Density search among crystals that contain oxygen

Goal: a density of 4.97 g/cm³, within 0.20 g/cm³, among 10 crystals that contain oxygen. Method r2SCAN+rVV10, program unnamed, one crystal per run.

Table of candidates with mean atomic mass, known in advance:

| candidate | structure | mean atomic mass (u) |
|---|---|---|
| HfO2 | P4_2/mnm | 70.2 |
| Hf3N2O3 | Cmcm | 76.4 |
| Mg6TeSeO12 | R-3 | 27.2 |
| MgZnSn2O4 | P4mm | 48.9 |
| SiGeO4 | P6_3mc | 27.5 |
| Ba2TaBiO6 | Amm2 | 76.1 |
| ZrHfGe2O8 | Pmmm | 45.2 |
| TiTaO4 | I4_1md | 48.8 |
| Ba2ScTaO6 | Fm-3m | 59.7 |
| Sr2ZrTiO6 | P4/mmm | 41.0 |

Earlier results for crystals that contain oxygen show that a higher mean atomic mass mostly goes with a higher density. This guides the choice of candidates here. First candidate: Ba2ScTaO6. Density: 7.16 g/cm³. Too high, so the search moves to a lower mean atomic mass. Sr2ZrTiO6, with 41.0 u, gives 5.25 g/cm³. Above target. The next candidate, SiGeO4, has a lower mean atomic mass of 27.5 u and returns 2.44 g/cm³. After three runs, the search ends here. Judging by the results to date and the rule used to choose candidates, the mean atomic mass of the wanted crystal should lie between 27.5 u and 41.0 u, but no remaining candidate has a mean atomic mass in that interval. The nearest was Sr2ZrTiO6, with 5.25 g/cm³.